### Looking through crystals of four elements for a given maximum zone-centre phonon frequency without LO shift

I used PBE in the unnamed plane-wave code to find which of 10 crystals of four elements reaches a maximum zone-centre phonon frequency without LO shift of 283.04 cm⁻¹. The tolerance was 20.00 cm⁻¹, and each run covered one candidate. The volume per atom of every candidate is already known from earlier calculations. I have listed them below.

\begin{tabular}{lrr}
\hline
candidate & structure & volume per atom (Å³) \\
\hline
GaInSbP & P222\_1 & 28.1 \\
SrCaHf2O6 & Pmm2 & 14.3 \\
Y2ScAlN4 & R-3m & 12.4 \\
Ba2YNbO6 & Fm-3m & 15.4 \\
MgCd2WO6 & I4/m & 11.9 \\
FeNi4Ir2Ge & P4/mmm & 12.4 \\
NiPtSiGe & P2\_1/m & 14.6 \\
Ba2ScTaO6 & P4/mmm & 14.3 \\
Ca4LiGaAs4 & Cm & 24.5 \\
Cs2ScCuI6 & Fm-3m & 39.9 \\
\hline
\end{tabular}

I went by a trend seen in earlier results for crystals of four elements. Those with a larger volume per atom mostly have a lower maximum zone-centre phonon frequency without LO shift. The first candidate is Ba2ScTaO6. Its maximum zone-centre phonon frequency without LO shift comes out as 719.10 cm⁻¹. The result is above the target. I moved to a crystal with a larger volume per atom, GaInSbP with 28.1 Å³. It comes out at 283.46 cm⁻¹. This is the one. The search among the crystals stops here.